Carbon-doped crystals that contain nitrogen selected by substitution energy

Among 8 carbon-doped crystals that contain nitrogen, one with a substitution energy of 0.912 eV within 0.100 eV is sought. Candidates are calculated one after another using PBEsol in VASP. Earlier calculations give the change in volume per atom of each candidate, as listed in the following table.

```
candidate,crystal structure,defect,change in volume (%)
Ga2PN,P3m1,"C-doped, cell of 36 atoms",-3.37
TaWN2,Pmm2,"C-doped, cell of 32 atoms",0.19
AlN,P6_3/mmc,"C-doped, cell of 48 atoms",0.78
AlGa4N5,I-4,"C-doped, cell of 30 atoms",0.78
ScIn3N4,P-43m,"C-doped, cell of 32 atoms",0.64
ZrHf2N2,R3m,"C-doped, cell of 35 atoms",0.36
ZrMoN2,P-6m2,"C-doped, cell of 36 atoms",0.21
InN,rock salt,"C-doped, cell of 32 atoms",0.58
```

For carbon-doped crystals that contain nitrogen, previous results show a higher substitution energy in most cases where the change in volume per atom is larger. This relation directs the search.

1. Calculated first, C-doped TaWN2 has a substitution energy of 0.340 eV.
2. As the result falls short of the target, the next candidate has a larger change in volume per atom. This is C-doped ScIn3N4, at 0.64 %, which gives 3.685 eV.
3. A linear estimate from the last two results puts the target near a change in volume per atom of 0.27 %. The nearest remaining candidate is C-doped ZrMoN2, at 0.21 %, which yields 0.977 eV.

This crystal thus meets the target of 0.912 eV within the tolerance and ends the search after three runs.